Searching films with (010) faces that contain oxygen for a wanted electron affinity

The question is which of 11 films with (010) faces that contain oxygen has an electron affinity of 1.16 eV, within 0.20 eV. It is answered by calculating the electron affinity of the candidates one by one, with r2SCAN in VASP 6.6.1. The table below gives the band gap for each candidate, as obtained in earlier calculations.

| candidate | crystal structure | film | band gap (eV) |
|---|---|---|---|
| HfSnO4(010) | Pnc2 | 7.3 Å | 2.891 |
| V2Mn2O7(010) | C2/m | 8.5 Å | 0.862 |
| PbSO3(010) | P2_1/m | 8.0 Å | 2.913 |
| Bi2O3(010) | P2_1/c | 8.1 Å | 2.961 |
| SrSO3(010) | P2_1/m | 10.5 Å | 4.536 |
| NaHO(010) | P2_1/m | 8.4 Å | 3.266 |
| SiGeO4(010) | Pc | 7.1 Å | 3.604 |
| TaNbO5(010) | P2_1/m | 5.7 Å | 2.732 |
| HfSiO4(010) | Cmmm | 16.4 Å | 2.010 |
| KClO3(010) | P2_1/m | 14.0 Å | 5.724 |
| AlGaO3(010) | Cc | 8.4 Å | 3.698 |

For films with (010) faces that contain oxygen, the band gap and the electron affinity have mostly moved in opposite directions in earlier results: a larger band gap went with a smaller electron affinity. The next candidate is chosen on this basis.

1. First, HfSiO4(010) is calculated, and a value of 5.31 eV is found.
2. This result is too high, so a crystal with a larger band gap is chosen next: KClO3(010), whose band gap is 5.724 eV. It gives 1.26 eV.

Since the result is close enough to the target, 1.16 eV, this crystal is taken as the answer.